For KNbO3 (R3m), the biaxial strain in the (0001) plane is sought at which the density equals 4.32 g/cm³ to within 0.01 g/cm³. The calculations use CHGNet 0.3.0 in the chgnet package. The available settings are limited to -1, 0, +1 and +2 %, and no runs can be made at other values.

Starting at 0 %, the result is 4.36 g/cm³. The value obtained is too high. Physically, stretching a crystal usually lowers its density. The search accordingly proceeds to +1 %, with a result of 4.30 g/cm³. Neither 0 % nor +1 % gives a result within the tolerance, although the target of 4.32 g/cm³ lies between them and no setting exists between the two. Of these, +1 % is closer, with 4.30 g/cm³. By a straight line between the two results, the target would be reached at about +0.7 %.